Matching a target density of states near the Fermi level within a set of crystals that contain titanium

For 12 crystals that contain titanium, the density of states near the Fermi level is computed candidate by candidate with PBE in ABINIT 10.8.3 until one reaches 0.816 states/eV per atom within 0.050 states/eV per atom. Crystal structures were relaxed beforehand with PBEsol. For guidance, the already known mean atomic mass of the candidates is tabulated below.

```json
[
  {"candidate": "TiTaCN", "structure": "P3m1", "mean atomic mass (u)": 63.71},
  {"candidate": "TiTa", "structure": "Pmm2", "mean atomic mass (u)": 114.41},
  {"candidate": "TiVCN", "structure": "P3m1", "mean atomic mass (u)": 31.21},
  {"candidate": "TiC", "structure": "P6_3/mmc", "mean atomic mass (u)": 29.94},
  {"candidate": "TiNbC2", "structure": "R-3m", "mean atomic mass (u)": 41.20},
  {"candidate": "HfTi", "structure": "R-3m", "mean atomic mass (u)": 113.18},
  {"candidate": "SrTi2SnS6", "structure": "P4/mmm", "mean atomic mass (u)": 49.44},
  {"candidate": "TiMoB3", "structure": "Cmcm", "mean atomic mass (u)": 35.25},
  {"candidate": "Ti3NbSi4", "structure": "Pmmm", "mean atomic mass (u)": 43.61},
  {"candidate": "HfTi", "structure": "Pmm2", "mean atomic mass (u)": 113.18},
  {"candidate": "Ti3Zn5", "structure": "P4/mmm", "mean atomic mass (u)": 58.81},
  {"candidate": "HfTi", "structure": "P4/mmm", "mean atomic mass (u)": 113.18}
]
```

Candidates are ordered using a trend found earlier for crystals that contain titanium, in which a higher mean atomic mass mostly goes with a higher density of states near the Fermi level.

For TiC, the first candidate, the calculated density of states near the Fermi level is 0.126 states/eV per atom. The result is too low. Next is a crystal with a higher mean atomic mass: Ti3Zn5, with 58.81 u. It gives 0.802 states/eV per atom. As this result lies within tolerance of the target value, this crystal is the one sought.